### Screening of crystals of space group Pm for a target band gap

The task is to find, among 8 crystals of space group Pm, one whose band gap equals 2.03 eV within 0.06 eV. Each candidate is calculated in turn with Quantum ESPRESSO at the rev-vdW-DF2 level. The following table gives the mean atomic mass, already known, for every candidate.

\begin{tabular}{lr}
\hline
candidate & mean atomic mass (u) \\
\hline
WMo3Te3Se3S2 & 96 \\
GeSnSb4Te5S3 & 101 \\
InSbS & 90 \\
AlB5N6 & 14 \\
TaNbS4 & 67 \\
ReMo3Se3S5 & 73 \\
Sn8Te2Se3S3 & 96 \\
AlBN2 & 16 \\
\hline
\end{tabular}

Among crystals of space group Pm, those with a higher mean atomic mass have mostly been found to have a smaller band gap. The choice is guided accordingly.

Starting with Sn8Te2Se3S3, the result is 0.37 eV. Since the result is too low, a lower mean atomic mass is required. The candidate AlBN2 (16 u) gives 1.59 eV. The value falls short of the target. Next, AlB5N6 is chosen for its lower mean atomic mass (14 u), and 2.05 eV is obtained. This is the crystal that was sought, and the search ends after three runs.